### Search among crystals of space group Pmmm by Debye temperature

Among 13 crystals of space group Pmmm, a crystal with a Debye temperature of 341 K within 9 K is sought. The Debye temperature is calculated for one candidate at a time, with PET-OMat-S in UPET 0.3.1.

Values of volume per atom from earlier calculations are available for all candidates. They are given below.

<table>
<tr><th>candidate</th><th>volume per atom (Å³)</th></tr>
<tr><td>NiCuAgSn</td><td>15.36</td></tr>
<tr><td>NiPdPtRu</td><td>13.92</td></tr>
<tr><td>Cs2SnPbI3Cl3</td><td>44.30</td></tr>
<tr><td>Fe2CoCu</td><td>11.43</td></tr>
<tr><td>NiRhRu2</td><td>13.18</td></tr>
<tr><td>AlCuIr</td><td>16.52</td></tr>
<tr><td>HfTi2TaO8</td><td>11.62</td></tr>
<tr><td>FeCo2Pd</td><td>12.33</td></tr>
<tr><td>CoNiPt2</td><td>13.37</td></tr>
<tr><td>Fe2CoPt</td><td>12.75</td></tr>
<tr><td>TiAlCoRh</td><td>13.48</td></tr>
<tr><td>Ti2ZnSn</td><td>17.48</td></tr>
<tr><td>ErHfC4</td><td>10.32</td></tr>
</table>

The choice is guided by earlier results for crystals of space group Pmmm, in which a larger volume per atom mostly came with a lower Debye temperature.

1. The Debye temperature of NiCuAgSn, taken first, comes out as 257 K.
2. As the last value lies below the target, ErHfC4, with a smaller volume per atom of 10.32 Å³, follows. It yields 404 K.
3. A straight line through the last two results puts the target at a volume per atom of about 12.48 Å³. Of the remaining candidates, FeCo2Pd comes nearest (12.33 Å³) and gives 339 K.

The target of 341 K is met, so this is the crystal that was looked for.